**Which pressure gives SrSnO3 (cubic perovskite) the minimum direct gap we want**

So for SrSnO3 (cubic perovskite), we're looking for the pressure where the minimum direct gap comes out at 2.991 eV, within 0.040 eV. The runs are MS2, done in GPAW. The geometries here were relaxed with r2SCAN first. These calculations used them as they were. The choices are 0, 2.5, 5 and 10 GPa. Those are the only settings we can run.

We start at 10 GPa. That gives 3.374 eV. The first run used the extreme setting. Its value came out too high. That leaves one direction. We try 5 GPa and get 3.009 eV. That is inside the tolerance. We end the search after two runs.